The question here is which of 12 crystals that contain nitrogen has a band gap of 4.2 eV, within 0.1 eV. The band gap is calculated for one candidate at a time with TASK in VASP 6.6.1. Prior to the calculations reported here, each structure was relaxed with r2SCAN. The mean atomic mass is already known for every candidate and is listed below.

| candidate | structure | mean atomic mass (u) |
|---|---|---|
| HfZnGa2N4 | I-42m | 54.92 |
| Zr4TeSeN4 | C2/m | 62.75 |
| ScGaN2 | Pmmn | 35.67 |
| ScGaN2 | C2/m | 35.67 |
| Mg2TaN3 | C2/m | 45.26 |
| HfInN2 | P4/nmm | 80.33 |
| In6AsN5 | P31m | 69.49 |
| TiCoN2 | P3m1 | 33.70 |
| CN | Pnnm | 13.01 |
| Y2Sc2InN5 | C2/m | 45.26 |
| HfNbMo2N4 | P4/mmm | 64.92 |
| Ga2InN3 | Imm2 | 49.38 |

Within crystals that contain nitrogen, earlier results show that the band gap is mostly smaller where the mean atomic mass is higher. This tendency guides the selection.

The first candidate is Zr4TeSeN4, with a band gap of 0.4 eV.

The result is too low, so the next candidate should have a lower mean atomic mass: CN, at 13.01 u, which gives 4.2 eV.

Since the result is close enough to the target of 4.2 eV, this is the crystal sought, found after two runs.